The search concerned MoSn2 (P6_222): at which biaxial strain in the (0001) plane would its in-plane stress be 2.3 GPa, within 0.4 GPa? It was carried out with PBEsol in the unnamed code. Only the settings -1.6, -0.8, +0.8 and +1.6 % were open to calculation.

Starting at -0.8 %, the calculation gave -2.2 GPa. So far the result had been too low. It is known that more stretching needs more tensile stress. The search therefore moved to +0.8 %, and this gave 2.0 GPa. This result met the target of 2.3 GPa within the tolerance, which ended the search after two runs.